### The pressure at which Ba2SrO3 (Cmcm) reaches a given static permittivity

To find the pressure at which Ba2SrO3 (Cmcm) has a static permittivity of 16.4 (within 0.2), calculations were run with r2SCAN using the unnamed plane-wave code. Calculations exist at 0, 1.5, 3, 4.5 and 6 GPa. Settings in between were not run.

The first run, at 0 GPa, gives 19.7. The search started at one end of the available settings. That first value is too high, so the remaining candidates all lie on one side, and 3 GPa comes next. Its result is 17.3.

A straight line through the last two runs reaches the target at about 4.1 GPa. The nearest available setting is 4.5 GPa, which gives 16.5. This is within the tolerance, and the search ends after three runs.